Our task is to find the biaxial strain in the (010) plane for which the band gap of Mg2As2O7 (C2/m) comes to 3.324 eV, allowing a deviation of 0.020 eV. The calculations are done with PBE in the unnamed plane-wave code. The calculations can only be run at the following settings: -3, -1.5, 0, +1.5 and +3 %.

We begin at 0 % and obtain 3.220 eV. That is lower than we want. One run alone does not show which way the setting should change, so a second run follows at +3 %, giving 2.950 eV. A straight line through the last two runs reaches the target at about −1.2 %. The nearest available setting is −1.5 %, which gives 3.280 eV. We are closer but not there yet. Continuing in the same direction to −3 %, we find 3.326 eV. That is close enough to the target of 3.324 eV, and no further runs were needed. In total the search took four runs. To reach 3.324 eV exactly, one would need about −2.93 %, as interpolation between the runs shows.